## Finding the strain along [0001] under uniaxial stress at which Ni3P3TeCl3 (R3) reaches a target density

To find the strain along [0001] under uniaxial stress that brings the density of Ni3P3TeCl3 (R3) to 4.328 g/cm³ (tolerance 0.004 g/cm³), we ran a series of LDA calculations in CP2K. Only the settings -1.6, -0.8, 0, +0.8 and +1.6 % are accessible in the present set of runs.

We started at 0 %, which gives 4.307 g/cm³.

At this stage the result was too low. It is known that stretching a crystal usually lowers its density, so −1.6 % was chosen next, giving 4.345 g/cm³.

At −0.8 %, the setting closest to the linear estimate of −0.88 %, the result is 4.326 g/cm³.

The result agrees with the target of 4.328 g/cm³ within the tolerance, so the search stopped here.